Band gap of LiSbO2 (Pmma) as a function of biaxial strain in the (001) plane

This section determines the biaxial strain in the (001) plane at which the band gap of LiSbO2 (Pmma) reaches 1.54 eV, within 0.01 eV, using PBE calculations in Quantum ESPRESSO. Runs can be carried out at 0, +1, +2 and +3 %, and at no other setting.

A first calculation at 0 % yields 1.71 eV. The value from the first run, made at the end of the available range, is too high. The search accordingly moves to the settings that remain on one side, beginning with +2 %, which gives 1.54 eV. With the result inside the tolerance, the search is complete after two runs.